At which biaxial strain in the (001) plane does the band gap of ZnAg2SiS4 (I-4) reach 1.62 eV, within 0.01 eV? Calculations with PBEsol in VASP are used to answer this question. Calculations are available only at the following settings: -4.5, -3, -1.5 and 0 %.

A first calculation at 0 % yields 1.58 eV. With the extreme setting of the first run giving too low a result, every remaining candidate lay on a single side of it. Of these, −3 % was tried next, and the calculation returned 1.66 eV.

A straight line through the previous two results meets the target at approximately −1.5 %. Running at the nearest available setting, −1.5 %, gives 1.62 eV. With this result inside the tolerance, the search is complete after three runs.